### Finding the share of Li replaced by Zn that gives Li (hcp) a chosen lattice parameter a

What share of Li replaced by Zn brings the lattice parameter a of Li (hcp) to 2.6857 Å? We accept anything within 0.0200 Å and find it with PET-OMAD-S calculations in UPET 0.3.1. The list of possible settings is short: 0, 12.5, 75 and 100 %. Nothing outside that list can be run.

We begin at 0 %, which gives 3.0677 Å.

Since the first run sat at one end of the range and its value was already too high, there is only one direction left to go. So we move to 75 %, which gives 2.6954 Å.

That falls within the tolerance, so we are done.